It was to be found at which biaxial strain in its plane the minimum direct gap of VSbC2 (single layer) comes to 1.456 eV, within 0.020 eV. For this, calculations were run with PBE in GPAW. No runs can be made at settings other than -1.2, 0, +1.2 and +2.4 %.

A first run was made at +1.2 % and gave 1.327 eV. Too low a value was obtained, and one run does not show which way to go. A second run at 0 % gave 1.405 eV. A straight line through the last two runs reaches the target at about -0.8 %. The nearest available setting, -1.2 %, was run next and gave 1.486 eV. Neither -1.2 % nor 0 % gives a result within the tolerance, although the target of 1.456 eV lies between their results and no available setting lies between them. The closest value, 1.486 eV, was obtained with -1.2 %. The target would be reached at about -0.8 % on a straight line between the two.